At what pressure does SiGe2C (P3m1) reach a lattice parameter a of 3.6752 Å, within 0.0100 Å? To find out, I run calculations with r2SCAN in GPAW 26.7.0. For reference, the settings that can be run are 0, 4, 8, 12 and 16 GPa. Values in between cannot be computed directly.

The run at 0 GPa comes out at 3.7140 Å. So far the result is too high. It is known that pressure usually shortens the lattice parameters. That points to 8 GPa as the next setting, and it gives 3.5988 Å.

From the last two runs, a linear estimate gives 2.7 GPa. The closest setting available is 4 GPa, and it gives 3.6522 Å. No setting reaches the target of 3.6752 Å within the tolerance. The neighbouring settings 0 GPa and 4 GPa give results on either side of it, but neither is close enough. The closest is 4 GPa, with 3.6522 Å. A straight line between the two results reaches the target at about 2.5 GPa.

The table below lists all runs described above, in the order in which they were made.

| pressure (GPa) | a (Å) |
|---|---|
| 0 | 3.7140 |
| 8 | 3.5988 |
| 4 | 3.6522 |